At which biaxial strain in the (010) plane does HfSnO4 (Cmmm) attain a minimum direct gap of 2.19 eV, within a tolerance of 0.02 eV? Calculations with revPBE in FLEUR are used to answer this. The geometries were taken from an earlier relaxation carried out with PBEsol. Calculations are available only at the following settings: -0.8, 0, +0.8 and +1.6 %.

The first run, at 0 %, gives 2.49 eV.

The value exceeds the target, but one run alone does not indicate the direction of change. A second calculation at +0.8 % gives 2.35 eV.

Fitting a straight line to the two most recent runs gives an estimate of about +1.71 %. The nearest setting that can be used is +1.6 %, where the result is 2.19 eV.

The result matches the target within the tolerance, and the workflow stops after three runs.